### A target change in volume per atom among cadmium-doped crystals

Which of 15 cadmium-doped crystals has a change in volume per atom of 2.47 %, within 0.20 %? We calculate the change in volume per atom for one candidate at a time with HSE06 in the unnamed code. For reference, the following table lists the distance to the site's neighbours of each candidate, taken from earlier calculations.

```json
[
  {"candidate": "TiAlCu2", "crystal structure": "Heusler", "defect": "Cd-doped, cell of 32 atoms", "mean distance to neighbours (Å)": 2.6715},
  {"candidate": "TaAlCo2", "crystal structure": "Heusler", "defect": "Cd-doped, cell of 32 atoms", "mean distance to neighbours (Å)": 2.6523},
  {"candidate": "ZnSe", "crystal structure": "zinc blende", "defect": "Cd-doped, cell of 54 atoms", "mean distance to neighbours (Å)": 2.6118},
  {"candidate": "MnB2", "crystal structure": "P6/mmm", "defect": "Cd-doped, cell of 24 atoms", "mean distance to neighbours (Å)": 2.4689},
  {"candidate": "Cs3K2AgSb2", "crystal structure": "R-3m", "defect": "Cd-doped, cell of 32 atoms", "mean distance to neighbours (Å)": 2.7172},
  {"candidate": "Ag2HgSnTe2Se2", "crystal structure": "Fmm2", "defect": "Cd-doped, cell of 32 atoms", "mean distance to neighbours (Å)": 2.7809},
  {"candidate": "NbAlO4", "crystal structure": "C2/m", "defect": "Cd-doped, cell of 36 atoms", "mean distance to neighbours (Å)": 2.1892},
  {"candidate": "Mg2TaPt3", "crystal structure": "P4/mmm", "defect": "Cd-doped, cell of 24 atoms", "mean distance to neighbours (Å)": 2.8431},
  {"candidate": "Ca3InO", "crystal structure": "Pm-3m", "defect": "Cd-doped, cell of 35 atoms", "mean distance to neighbours (Å)": 2.9114},
  {"candidate": "AlCu", "crystal structure": "C2/m", "defect": "Cd-doped, cell of 30 atoms", "mean distance to neighbours (Å)": 2.8139},
  {"candidate": "Ag2Au7", "crystal structure": "P-31m", "defect": "Cd-doped, cell of 27 atoms", "mean distance to neighbours (Å)": 2.9208},
  {"candidate": "Y2ZnNiO6", "crystal structure": "R-3", "defect": "Cd-doped, cell of 40 atoms", "mean distance to neighbours (Å)": 2.2215},
  {"candidate": "Cu2SiS3", "crystal structure": "Cmc2_1", "defect": "Cd-doped, cell of 36 atoms", "mean distance to neighbours (Å)": 2.5336},
  {"candidate": "MgCu2GeTe4", "crystal structure": "I-42m", "defect": "Cd-doped, cell of 32 atoms", "mean distance to neighbours (Å)": 2.8114},
  {"candidate": "Ga2S3", "crystal structure": "P6_1", "defect": "Cd-doped, cell of 30 atoms", "mean distance to neighbours (Å)": 2.5366}
]
```

Looking at earlier results for cadmium-doped crystals, a larger distance to the site's neighbours usually comes with a smaller change in volume per atom. The search makes use of this.

1. The search opens with Cd-doped TaAlCo2, and its change in volume per atom is 1.44 %.
2. With the result below the target, we try Cd-doped Cu2SiS3, whose distance to the site's neighbours of 2.5336 Å is smaller. Its result is 2.45 %.

That meets the target: Cd-doped Cu2SiS3 gives 2.45 %, after two runs in total.